Matching a set effective hole mass within a group of crystals that contain aluminium

An effective hole mass of 0.434 mₑ, within 0.020 mₑ, is sought among 13 crystals that contain aluminium. Candidates are calculated one after another with r2SCAN in VASP.

The following table shows the band gap for each candidate, taken from earlier calculations.

| candidate | structure | band gap (eV) |
|---|---|---|
| Al4PN3 | Pm-3m | 1.23 |
| Al4BP5 | Cm | 1.50 |
| AlIn2Sb3 | Imm2 | 0.62 |
| Al2Ga5As4P3 | R3m | 1.50 |
| Sc3Al3In2N8 | Cm | 2.27 |
| Al3SbAs2 | I-4m2 | 1.49 |
| ZnAlPS | R3m | 2.57 |
| Sc3Al3GaB5N12 | P31m | 2.52 |
| ScAlIn2N4 | R-3m | 2.19 |
| Al2Ga4As3P3 | P3m1 | 1.24 |
| Al5B2As7 | R3m | 0.67 |
| Al5In3As8 | P3m1 | 1.10 |
| Al2In4Sb3As3 | C2 | 0.59 |

The search was guided by earlier results for crystals that contain aluminium. In these, the effective hole mass is mostly larger where the band gap is larger.

First, Al5B2As7 is tried. It gives an effective hole mass of 0.217 mₑ. The result is below the target. So the next candidate has a larger band gap: Al4PN3, at 1.23 eV. It gives 0.437 mₑ. This crystal is the one sought. The search needed two runs in total.